## Searching crystals of space group P3m1 that contain sulfur for a given elastic constant C11

Which of 11 crystals of space group P3m1 that contain sulfur has an elastic constant C11 of 111 GPa, within 2 GPa? Candidates are calculated one by one with SevenNet-l3i5+D3(BJ) in SevenNet 0.13.0. For each candidate, earlier calculations have already given the volume per atom:

```
candidate	volume per atom (Å³)
Ga4TeSeS2	24.8
MgHgS2	24.1
In4Se3S	29.0
Ga4Se3S	23.9
Hf4SeS7	22.0
HfSn3Se6S2	24.9
Zr2Se3S	24.0
Al4Te2SeS	27.8
Sn3SeS5	23.2
Cd3Hg3Se5S	28.6
Al4Se3S	24.2
```

In earlier results on crystals of space group P3m1 that contain sulfur, volumes per atom and elastic constants C11 mostly move in opposite directions: a larger volume per atom, a lower elastic constant C11. That guides the choice.

A first run on Zr2Se3S returns an elastic constant C11 of 101 GPa. Below target, so Sn3SeS5 is chosen for its smaller volume per atom of 23.2 Å³. It yields 110 GPa. The search ends here, after two runs. This crystal is the one sought.